The task is to find an electron affinity of 0.975 eV, within 0.200 eV, among 12 films with (111) faces. Candidates are calculated one at a time using PBE in VASP. Earlier calculations give the band gap of each candidate:

```
candidate	crystal structure	film	band gap (eV)
Ag2O(111)	Pn-3m	11.1 Å	0.356
CeO2(111)	fluorite	9.5 Å	1.810
Tl2SnCl6(111)	Fm-3m	5.9 Å	2.793
Rb2SnBr6(111)	Fm-3m	6.4 Å	1.734
K2S(111)	antifluorite	4.3 Å	1.839
CaF2(111)	fluorite	6.4 Å	6.503
BaF2(111)	fluorite	10.8 Å	6.051
Ca2BrF3(111)	–	13 Å, Br at the surface	4.312
Si3F(111)	–	10 Å, H-capped, F at the surface	0.917
K2PdCl6(111)	Fm-3m	17.2 Å	1.246
Rb2TiCl6(111)	Fm-3m	11.8 Å	2.243
C(111)	diamond	6.2 Å, H-capped	2.891
```

Candidates are chosen using a trend seen in earlier results for films with (111) faces. Those with a larger band gap mostly show a smaller electron affinity.

The calculation for K2PdCl6(111), the first candidate, yields an electron affinity of 5.600 eV.

This is too high, so the next candidate has a larger band gap: BaF2(111), with 6.051 eV. It gives 1.158 eV.

The result is close enough to 0.975 eV, and this crystal completes the search.